Goal: a defect formation energy of 1.7 eV, within 0.1 eV, among 10 silicon vacancies in crystals that contain tin. The defect formation energy comes from PBE calculations in the unnamed plane-wave code, one candidate at a time. The following table shows the outward shift of the neighbours of the candidates, as obtained in earlier calculations.

```
candidate   crystal structure                                       defect  mean outward shift of neighbours (Å)
Si7Sn                    Pmm2   Si vacancy (site 3 of 5), cell of 31 atoms                                -0.032
Si7Ge6Sn                  R3m   Si vacancy (site 7 of 7), cell of 41 atoms                                -0.252
Hf2SiSnO8               I-4m2                 Si vacancy, cell of 47 atoms                                 0.375
Si8Ge3Sn                   Cm   Si vacancy (site 5 of 8), cell of 23 atoms                                -0.582
Si5Ge4Sn                 Imm2   Si vacancy (site 4 of 5), cell of 49 atoms                                -0.608
Si3GeSn2C4               P3m1   Si vacancy (next to 4 C), cell of 39 atoms                                 0.270
Si2GeSnC2                P3m1  Si vacancy (next to 4 Ge), cell of 35 atoms                                -0.399
Si4Ge3Sn                 P3m1  Si vacancy (next to 4 Si), cell of 31 atoms                                -0.029
Si4GeSn3                   P2   Si vacancy (site 2 of 3), cell of 31 atoms                                -0.313
Si5Sn3                    R3m   Si vacancy (site 3 of 5), cell of 31 atoms                                 0.474
```

Among silicon vacancies in crystals that contain tin, the outward shift of the neighbours and the defect formation energy have mostly risen together in earlier results: where the outward shift of the neighbours is larger, the defect formation energy is usually higher. The search uses this as a guide.

The first candidate is the Si vacancy in Si4Ge3Sn, and its defect formation energy comes out as 2.9 eV. Too high, so I pick the Si vacancy in Si7Ge6Sn, whose outward shift of the neighbours is smaller at -0.252 Å. Its result is 2.4 eV. A linear estimate from the last two results gives an outward shift of the neighbours of about -0.564 Å. The closest remaining candidate is the Si vacancy in Si8Ge3Sn (-0.582 Å). Its result is 1.7 eV. This is the crystal that was looked for, so the search ends here.